In this example we ask at which biaxial strain in the (10-10) plane the minimum direct gap of BaTiO3 (R3m) reaches 3.151 eV, within 0.010 eV. We answer the question with calculations using PBE in GPAW. It should be kept in mind that runs are possible at -1.6, -0.8, 0, +0.8 and +1.6 % and at no other settings.

We begin at 0 % and obtain 3.066 eV. The result falls short of the target. With only one point, the right direction is unknown, so a second calculation follows at +0.8 %. It gives 3.127 eV. We moved the right way, but not far enough. The next run is therefore at +1.6 %, further on, and gives 3.179 eV. At this stage we have tried the neighbouring settings +0.8 % and +1.6 %. The target of 3.151 eV lies between their results, but neither falls within the tolerance, so the search stops here. The nearest result belongs to +0.8 % and equals 3.127 eV. A linear estimate places the target at roughly +1.17 %.

Each run mentioned in this section appears in the table below, in chronological order.

<table>
<tr><th>strain (%)</th><th>minimum direct gap (eV)</th></tr>
<tr><td>0</td><td>3.066</td></tr>
<tr><td>0.8</td><td>3.127</td></tr>
<tr><td>1.6</td><td>3.179</td></tr>
</table>